The question is which biaxial strain in the (110) plane gives AgGaS2 (I-42d) a mean nearest-neighbour distance of 2.342 Å, with a tolerance of 0.001 Å. HSE06 calculations in VASP 6.6.1 settle it. The choice is limited to -1.6, -0.8, 0, +0.8 and +1.6 %, since calculations are possible at these settings and at no others.

The first run, at +0.8 %, gives 2.362 Å. It is known that stretching a crystal usually moves its atoms apart. Because the current value is too high, the next run used 0 % and obtained 2.358 Å. The last step went the right way but not far enough, so -0.8 % comes next. It gives 2.350 Å. By a straight line through the last two runs, the target lies at about -1.60 %. Taking the nearest setting, -1.6 %, the result is 2.342 Å. That result is within the tolerance, and the search stops after four runs.